Which of the films that contain carbon has the wanted electron affinity

This search looks among 12 films that contain carbon for one with an electron affinity of 0.97 eV, within 0.10 eV. Candidates are calculated one by one with PBEsol in GPAW 26.7.0. The table below shows the band gap for each candidate. The values come from earlier calculations.

| candidate | crystal structure | film | band gap (eV) |
|---|---|---|---|
| Ga2CS(11-20) | R3m | 8.8 Å | 0.763 |
| Si2Ge2SnC(100) | Imm2 | 3.6 Å | 0.760 |
| Si3GeC2(100) | C2 | 9.9 Å | 0.517 |
| TaSi3C4(11-20) | P3m1 | 6.3 Å | 0.428 |
| ZnSiCS(11-20) | – | 8 Å, S at the surface | 0.754 |
| KC(100) | Immm | 7.0 Å | 2.922 |
| Ge7C(11-20) | P3m1 | 7.6 Å | 0.156 |
| Si3Ge2C(11-20) | P3m1 | 3.6 Å | 0.534 |
| Cs4CuRhC4(11-20) | P-3m1 | 11.2 Å | 0.906 |
| Ge5C3(010) | Cm | 5.0 Å | 0.632 |
| TiSiC2(11-20) | P3m1 | 6.5 Å | 0.840 |
| ZrSiC2(10-10) | P6_3mc | 14.2 Å | 0.236 |

For films that contain carbon, earlier results link the band gap and the electron affinity. A larger band gap mostly means a smaller electron affinity. The choice of candidates follows this rule.

The search begins with Ge5C3(010). Its electron affinity is 4.15 eV. Too high. A crystal with a larger band gap is next. KC(100) has 2.922 eV and gives 0.94 eV. The result is close enough to the target of 0.97 eV. This crystal is the answer, found after two runs.